Which of 14 crystals of two elements had a Young's modulus of 116.4 GPa, within 20.0 GPa? To find out, we calculated the Young's modulus of one candidate at a time, using r2SCAN+rVV10 in the unnamed code.

Before starting, we collected the volume per atom of every candidate from earlier calculations, as shown in the following table.

```
candidate   structure  volume per atom (Å³)
SnO            Pmn2_1                 19.03
AlNi        CsCl type                 11.66
PbSe             C2/m                 31.77
FeIr3      Cu3Au type                 13.70
InNi        CsCl type                 14.91
TaC         NiAs type                 11.64
BN                R3m                  8.80
HfTe5            Cmcm                 33.66
RuP2             Pnnm                 14.49
WSe3             Cmcm                 24.54
MnI2             C2/m                 33.45
AlIr        CsCl type                 13.31
ZnO          wurtzite                 11.70
InSe         P6_3/mmc                 29.57
```

We used a trend seen in earlier results for crystals of two elements: those with a larger volume per atom mostly had a lower Young's modulus. This guided which candidate we picked. We began with WSe3 and obtained a Young's modulus of 65.2 GPa. The result was below the target. We therefore picked SnO, with a smaller volume per atom of 19.03 Å³, and got 36.5 GPa. Against the rule of thumb, SnO took us further from the target. This showed that the volume per atom alone did not decide the result, and the search went on. We were below the target. Following the rule of thumb, we tried RuP2, whose volume per atom of 14.49 Å³ is smaller. The result was 370.3 GPa. Too high. We moved to a crystal with a larger volume per atom and chose InNi, at 14.91 Å³. Its result was 128.9 GPa. This was the crystal we had been looking for, so the search stopped here.